### Finding the pressure that gives H3CF (P2_1/c) the wanted volume per atom

The task is to determine the pressure that brings the volume per atom of H3CF (P2_1/c) to 8.253 Å³ ± 0.060 Å³, by calculations with r2SCAN+D3(BJ) in the unnamed code. The accessible settings are limited to 0, 0.5, 1 and 1.5 GPa.

Starting at 0 GPa, the calculation returns 8.864 Å³. The value so far is too high. Since pressure lowers the volume per atom, the next setting is 1 GPa. It gives 7.939 Å³.

The last two runs, joined by a straight line, meet the target near 0.66 GPa. Of the available settings, 0.5 GPa is closest. It gives 8.264 Å³. This is within the tolerance, and the search ends.